Calculations with LDA in VASP were used to find the biaxial strain in its plane at which the band gap of MoS2 (single layer) came to 1.21 eV, to within 0.05 eV. Runs were available for 0, +1.5, +3 and +4.5 %, and only for these.

The first run, at 0 %, gave 1.87 eV.

The first run used a setting at one end of the range and gave a value that was too high. The search therefore moved to the only side left and tried +1.5 %, which gave 1.59 eV.

Taking a straight line through the previous two runs, the target lay at about +3.5 %. +3 % was the nearest setting available and gave 1.24 eV.

This lay close enough to 1.21 eV, and the search was ended after three runs.